# Search for the pressure that yields a specified density in SiO2 (P3_121)

The question addressed here is which pressure yields a density of 3.28 g/cm³ for SiO2 (P3_121), within 0.03 g/cm³. It is answered by PBEsol+D3(BJ) calculations in SIESTA 5.4.2. Only the settings 0, 3, 6, 9 and 12 GPa could be sampled in the runs.

A first run at 0 GPa gives 2.86 g/cm³. It is known that pressure raises the density. With the value so far too low, 3 GPa was therefore calculated next, giving 3.03 g/cm³. Since the last step was in the right direction but insufficient, the setting is moved on to 6 GPa, giving 3.17 g/cm³. The straight line through the two latest values crosses the target at roughly 8.4 GPa. Accordingly, 9 GPa is chosen as the nearest available setting, and 3.30 g/cm³ is obtained. The target value, 3.28 g/cm³, is thus reached within the tolerance, and the search was stopped.

A complete list of the runs, arranged in the sequence in which they were carried out, is given in the table below.

| pressure (GPa) | density (g/cm³) |
|---|---|
| 0 | 2.86 |
| 3 | 3.03 |
| 6 | 3.17 |
| 9 | 3.30 |